# Search among crystals of space group Pmn2_1 that contain antimony for a target density

Aim: among 12 crystals of space group Pmn2_1 that contain antimony, find one with a density of 9.46 g/cm³ (tolerance 0.20 g/cm³). Each candidate is calculated in turn with r2SCAN, using the unnamed plane-wave code. Candidates with their known mean atomic mass:

| candidate | mean atomic mass (u) |
|---|---|
| InNiPdSb | 100.4 |
| InAlSb2 | 96.3 |
| In2SbAs | 106.6 |
| FeSbI | 101.5 |
| NiSnSb | 99.7 |
| Ga2SbAs | 84.0 |
| PtSnSb | 145.2 |
| CuSnSb | 101.3 |
| GaInSb2 | 107.0 |
| Cu2BiSbS4 | 73.3 |
| AuSnSb | 145.8 |
| Ga3In3Sb2As2P2 | 84.1 |

Past results for crystals of space group Pmn2_1 that contain antimony: where the mean atomic mass is higher, the density is mostly higher too. Choosing candidates on that basis. Started with In2SbAs. Its density comes out at 5.58 g/cm³. That is below the target. Moved to a higher mean atomic mass with AuSnSb, at 145.8 u. Result: 9.38 g/cm³. This is the crystal sought (target 9.46 g/cm³). Search stopped after two runs.